Calculations with PBEsol in the unnamed code determine the pressure at which the density of MoSi2 (I4/mmm) comes to 6.37 g/cm³, within 0.01 g/cm³. The choice of setting is restricted to -2, -1, 0, 0.9, 2.1, 4.5, 9, 15, 22.5 and 30 GPa.

The search begins at 9 GPa, giving 6.59 g/cm³. The value so far is too high. Since pressure raises the density, the next setting is 0.9 GPa, which gives 6.37 g/cm³. This meets the target within the tolerance, and no further runs are needed.